HfAsI (P3m1): vary biaxial strain in the (0001) plane until the band gap is 1.203 eV (tolerance 0.006 eV). Calculated with LDA using Elk. Before the runs, all structures had been relaxed with PBE+D3(BJ). Runs are available only at -2, -1, 0, +1 and +2 %.

The first calculation, at +1 %, gives 1.184 eV. Value too low. Probe at −1 % to find the direction: 0.999 eV. The last step went the wrong way, so the next run is at +2 %. It gives 1.199 eV. This is within the tolerance around the target of 1.203 eV, so the search ends here after three runs.